My goal was a maximum zone-centre phonon frequency without LO shift of 294.70 cm⁻¹ for Hf3TeS5 (single layer), within 1.00 cm⁻¹, by adjusting the biaxial strain in its plane. I did the calculations in VASP at the PBE level. Of all the settings, only 0, +1.5, +3 and +6 % are open to me for runs.

The first calculation was at 0 %. It came out at 304.73 cm⁻¹. The value from my first run was too high, and that run had used the last setting available in that direction. That left one side only, so I tried +1.5 % and got 300.85 cm⁻¹.

Following a straight line through the last two results, I expected the target near +3.9 %. So I tried +3 %, the nearest setting, and got 297.26 cm⁻¹. The direction was right but the step too small, so the next run was at +6 %, which gave 291.41 cm⁻¹. I ended without a setting that works. +3 % and +6 % are adjacent settings whose results bracket 294.70 cm⁻¹, yet both miss the tolerance. +3 % comes closest at 297.26 cm⁻¹, and interpolating linearly puts the target near +4.3 %.